Picking a crystal with a set minimum direct gap from crystals of space group P4/mmm

Which of 11 crystals of space group P4/mmm has a minimum direct gap of 3.017 eV, within 0.100 eV? The minimum direct gap is calculated for one candidate at a time, with PBEsol+U in VASP.

The table below lists the mean atomic mass of each candidate, which is already known.

```
candidate	mean atomic mass (u)
Ba3MgP2O	73.46
Ca2TiSnO6	34.27
Sr2TiSnO6	43.78
LuAl2BiO6	53.39
TiSnPb2O6	67.70
Ba3CdP2O	86.05
Ba2TiSnO6	53.72
LuScAl2O6	36.99
Ba3ZnP2O	79.33
Sr2ZrTiO6	41.03
WMoO6	46.97
```

Earlier results indicate that, for crystals of space group P4/mmm, the minimum direct gap is mostly smaller where the mean atomic mass is higher. The choice of candidates follows this pattern. The first candidate is Sr2ZrTiO6, and its minimum direct gap comes out as 2.694 eV. To bring the value up, the search moves to a lower mean atomic mass. With 36.99 u, LuScAl2O6 is chosen, and it gives 2.114 eV. For LuScAl2O6, the result moved away from the target. This shows that the mean atomic mass is not the whole story. The search goes on from here. To bring the value up, the search moves to a lower mean atomic mass. With 34.27 u, Ca2TiSnO6 is chosen, and it gives 3.058 eV. This crystal meets the target within the tolerance, which ends the search after three runs.